At which biaxial strain in the (001) plane does the mean nearest-neighbour distance of LaAlO3 (cubic perovskite) come to 2.049 Å, to within 0.002 Å? This question is addressed through SevenNet-0 calculations carried out in SevenNet 0.13.0. Calculations can be carried out only at the following settings: -2, -1, 0, +1 and +2 %.

The initial run was made at 0 % and produced 2.064 Å. It is established that stretching a crystal usually moves its atoms apart. Given that the value so far is too high, the next setting to examine is -1 %, and its result is 2.050 Å. The result is within the tolerance, so no further runs are required.